Target: a maximum zone-centre phonon frequency without LO shift of 611 cm⁻¹ for ScInN2 (R-3m), within 1 cm⁻¹. The setting varied is strain along [0001] under uniaxial stress, and the maximum zone-centre phonon frequency without LO shift is calculated with r2SCAN using the unnamed code. Runs are available only at -4.5, -3, -1.5 and 0 %.

Starting at 0 % yields 600 cm⁻¹. Too low at the extreme setting means every candidate left lies on one side of it. The next run uses -3 % and returns 611 cm⁻¹. That is within tolerance of the target, so the search stops here.